Using PET-MAD-S 1.6 in UPET 0.3.1, we determine the pressure at which LiNbO2 (P6_3/mmc) attains a lattice parameter a of 2.891 Å, to within 0.003 Å. We compute this quantity only at 0, 4, 8 and 16 GPa.

The first run, at 0 GPa, gives 2.912 Å. With the current value too high, we turn to 4 GPa, because pressure usually shortens the lattice parameters. This run yields 2.892 Å. With this value inside the tolerance around the target of 2.891 Å, the search concludes.